**Search over the shear strain ε_xy for a target band gap of GaN (zinc blende)**

The aim was to find the shear strain ε_xy at which the band gap of GaN (zinc blende) reached 1.78 eV within 0.01 eV. This was determined from LDA calculations in the unnamed code. The grid of settings comprised 0, +0.29, +0.57, +0.86, +1.14, +1.43, +1.71 and +2 % only.

The initial setting was 0 %, giving 1.96 eV. A value that was too high came from the first run, which used an extreme setting. The remaining settings all lay on one side, so +0.29 % was taken next, with a result of 1.93 eV. According to a linear estimate based on the last two runs, the target lay at about +1.74 %. The next run was therefore made at +1.71 %, giving 1.81 eV. From the last two points, a linear estimate put the target at roughly +2.07 %. The closest setting, +2 %, was used next and gave 1.78 eV. This agreed with the target of 1.78 eV within the tolerance, and no more runs were needed after four runs.